The target is a Debye temperature of 384.9 K, within 10.0 K. The candidates are 9 crystals that contain indium. One candidate at a time is calculated with PET-OMat-S in UPET 0.3.1. Earlier calculations provide the mean nearest-neighbour distance for all candidates. The table gives them.

```
candidate,structure,mean nearest-neighbour distance (Å)
ScAl2Ga2InN6,Cm,1.96
TiInAs2,P3m1,2.56
Al2GaInSb4,Cm,2.71
InMo4Se8,F-43m,2.52
MgAlInO4,R3m,1.96
CaIn2Si2,P4mm,2.81
InN,zinc blende,2.19
La2Ga3In9,Cm,2.88
YInN2,Pm,2.37
```

This search draws on earlier results for crystals that contain indium. In those, the Debye temperature was mostly lower when the mean nearest-neighbour distance was larger. The next candidate is chosen accordingly. The calculation for TiInAs2 comes first. Its Debye temperature is 144.7 K. The result falls short. Next comes ScAl2Ga2InN6, with a smaller mean nearest-neighbour distance of 1.96 Å. The calculation gives 573.1 K. If the last two results are joined by a straight line, the target corresponds to a mean nearest-neighbour distance of roughly 2.22 Å. Among those not yet calculated, InN (2.19 Å) is nearest, and the result is 380.1 K. The candidate InN meets the target with 380.1 K. The search took three runs.